### Finding the pressure that gives SrZn2Sb2 (P-3m1) a chosen mean nearest-neighbour distance

For SrZn2Sb2 (P-3m1), I searched for the pressure that gives a mean nearest-neighbour distance of 2.75 Å within 0.01 Å, using calculations with PBEsol in VASP. My calculations are limited to the settings 0, 1, 2 and 4 GPa.

At 0 GPa, where I began, the value came out as 2.81 Å. The value so far was too high. Since pressure usually brings the atoms closer together, I moved to 1 GPa, which gave 2.79 Å. Since the change was in the right direction but too small, I continued to 2 GPa and got 2.78 Å. Using the last two runs for a linear estimate, I expected the target at roughly 5.0 GPa. At 4 GPa, the closest setting I had, the result was 2.75 Å. The result is within the tolerance, which ended the search after four runs.

For reference, the table gives each of these runs in the sequence I ran them.

```json
[
  {"pressure (GPa)": 0, "mean nearest-neighbour distance (Å)": 2.81},
  {"pressure (GPa)": 1, "mean nearest-neighbour distance (Å)": 2.79},
  {"pressure (GPa)": 2, "mean nearest-neighbour distance (Å)": 2.78},
  {"pressure (GPa)": 4, "mean nearest-neighbour distance (Å)": 2.75}
]
```